The question is at which pressure the Fermi velocity of SrHfP2 (R-3m) equals 6.249 ×10⁵ m/s, to within 0.009 ×10⁵ m/s. It is answered by LDA calculations carried out in VASP 6.6.1. Runs are available only at the following settings: 0, 0.5, 1, 1.5 and 2 GPa.

The first run is made at 0 GPa and gives 6.152 ×10⁵ m/s. The first run used a setting at one end of the available range and gave a value below the target. Only settings on one side remain. The next run uses 0.5 GPa and gives 6.198 ×10⁵ m/s. A straight line through the two most recent results crosses the target at approximately 1.05 GPa. Calculated at 1 GPa: 6.243 ×10⁵ m/s. The search is terminated: the tolerance is satisfied after three runs.